This part of the data set asks at which biaxial strain in the (010) plane the mean nearest-neighbour distance of AlGaAsP (Pmm2) reaches 2.380 Å, within 0.003 Å. The answer comes from calculations with r2SCAN+rVV10 in the unnamed code. Calculations exist at -2.4, -1.2, 0, +1.2 and +2.4 %. Settings in between were not run.

At 0 %, the first calculation gives 2.396 Å. At this point the value is too high. The search continues on the side given by the fact that stretching a crystal usually moves its atoms apart, which leads to −1.2 % and a result of 2.379 Å. This meets the target of 2.380 Å within the tolerance. The search took two runs in total.